Which strain along [010] under uniaxial stress brings the volume per atom of HgSnTeSe (Pmm2) to 30.032 Å³ within 0.020 Å³? PBE+SOC runs in SIESTA decide it. Settings other than 0, +1.5, +3 and +4.5 % cannot be run.

Beginning at 0 %: 29.874 Å³. Value too low. Because stretching a crystal usually gives it more volume, the search moves to +3 %. Result: 30.249 Å³.

By a linear estimate the target lies at about +1.3 %. Next run at +1.5 %, the nearest setting: 30.040 Å³. The target of 30.032 Å³ is met within tolerance, so the search stops here.